## Screening crystals that contain aluminium for a chosen minimum optical phonon frequency

Among 10 crystals that contain aluminium, I looked for one with a minimum optical phonon frequency of 145.69 cm⁻¹ (within 7.00 cm⁻¹), calculating the candidates one after another with PBE+D3 in VASP 6.6.1. Here are the values of mean nearest-neighbour distance for the candidates, all from earlier calculations:

| candidate | structure | mean nearest-neighbour distance (Å) |
|---|---|---|
| Al3SbAs2 | I-4m2 | 2.518 |
| Al2PN | P3m1 | 2.027 |
| Al3InAs4 | P-43m | 2.496 |
| AlN | wurtzite | 1.893 |
| Al2SbP | P-4m2 | 2.479 |
| Al2Cu | antifluorite | 2.476 |
| Al2SeS | P-6m2 | 2.389 |
| AlInAsP | R3m | 2.481 |
| GaAlAs2 | P-4m2 | 2.467 |
| GaAlP2 | P-4m2 | 2.369 |

Among crystals that contain aluminium, earlier results indicate that a larger mean nearest-neighbour distance usually goes with a lower minimum optical phonon frequency. That trend is used to guide the search.

The search begins with AlN, for which the minimum optical phonon frequency is 238.87 cm⁻¹. As the result lies above the target, the search continues with Al2PN, where the mean nearest-neighbour distance is larger at 2.027 Å, and obtains 147.78 cm⁻¹. This crystal fits the requirement, so no further candidates need to be checked.